**Looking through crystals that contain zinc for the required elastic constant C44**

My aim is a crystal among 9 crystals that contain zinc with an elastic constant C44 of 21.9 GPa, give or take 0.7 GPa. I run PBE+D3(BJ) calculations in VASP for one candidate after another. Here are the known values of the formation energy for the candidates, taken from earlier calculations.

```
candidate           formation energy (eV/atom)
ZnSnS3 (P3m1)                          −0.5360
ZnCdAsI (P3m1)                         −0.3120
Zn2PI (P3m1)                           −0.3394
Zn2PCl (P3m1)                          −0.4213
ZnGeBr6 (R3)                           −0.8090
Zn2BrN (P3m1)                          −0.2198
ZnSe (zinc blende)                     −0.6554
ZnSnO2 (I4mm)                          −1.3296
MgZnAsI (P3m1)                         −0.5219
```

Earlier results for crystals that contain zinc show that those with a higher formation energy mostly have a lower elastic constant C44, and I used this to guide my choice. First I calculated Zn2PI, and the elastic constant C44 is 3.9 GPa. Since the result is too low, I moved to ZnGeBr6, whose formation energy is lower at −0.8090 eV/atom. The result is 4.5 GPa. The value is below the target. I therefore chose ZnSnO2, with its lower formation energy of −1.3296 eV/atom, and got 21.9 GPa. I therefore ended the search here, since this is the crystal I set out to find.